At what biaxial strain in the (001) plane does the mean nearest-neighbour distance of CoNi3Si4 (Pmc2_1) reach 2.246 Å, to within 0.001 Å? We answer this with calculations using r2SCAN in VASP 6.6.1. We are restricted to the settings -4.5, -3, -1.5 and 0 %, and no other runs can be performed.

Starting at 0 %, we find 2.258 Å.

So far the value is too high. Since stretching a crystal usually moves its atoms apart, the next setting should lie on the side that corrects this, and we therefore try -1.5 %, which gives 2.252 Å.

The straight line through the two latest runs meets the target at about -3.0 %. Taking the nearest available setting, -3 %, we find 2.246 Å.

The result is within the tolerance of the target, so we stop here, having made three runs.

The following table brings the runs together in the order in which they were made, so the steps of the exercise can be followed at a glance.

\begin{tabular}{lr}
\hline
strain (\%) & mean nearest-neighbour distance (Å) \\
\hline
0 & 2.258 \\
-1.5 & 2.252 \\
-3 & 2.246 \\
\hline
\end{tabular}